We sought, among 10 crystals that contain tantalum, one with a formation energy of −1.28 eV/atom, within 0.10 eV/atom. The formation energy was calculated for one candidate at a time, using r2SCAN in VASP. For each candidate, the table below lists the mean nearest-neighbour distance from earlier calculations.

```
candidate           mean nearest-neighbour distance (Å)
Ti3TaNbRu5 (Pm)                                    2.67
Na2TaNbO6 (P4mm)                                   2.05
TaNO (P2_1/c)                                      2.03
TaNbAg2O6 (C2)                                     1.99
YTaO4 (P2_1)                                       2.04
TaAlFe2 (Heusler)                                  2.54
TaNb5N6 (P-62m)                                    2.20
Ta2NbP3 (P3m1)                                     2.41
TaVSi2 (R-3m)                                      2.47
Ba3SrTaNbO9 (P3m1)                                 2.18
```

Earlier results for crystals that contain tantalum show that those with a larger mean nearest-neighbour distance mostly have a higher formation energy, and this trend guided the choice of candidates. With TaNbAg2O6 as the first candidate, the formation energy is −2.14 eV/atom. Being too low, the value calls for a larger mean nearest-neighbour distance. For Ba3SrTaNbO9, with 2.18 Å, the result is −3.27 eV/atom. Contrary to expectation, Ba3SrTaNbO9 brought the result further away. Other factors besides the mean nearest-neighbour distance play a role, and the search goes on. With the value below the target, we turned to TaVSi2, whose mean nearest-neighbour distance is larger at 2.47 Å, giving −0.01 eV/atom. Assuming a linear relation between the last two points, the target corresponds to a mean nearest-neighbour distance of roughly 2.36 Å. Among the candidates left, Ta2NbP3 is closest at 2.41 Å, and it yields −0.19 eV/atom. Being too high, the value calls for a smaller mean nearest-neighbour distance. For TaNb5N6, with 2.20 Å, the result is −1.34 eV/atom. No other candidates were needed, because this crystal meets the target of −1.28 eV/atom within the tolerance.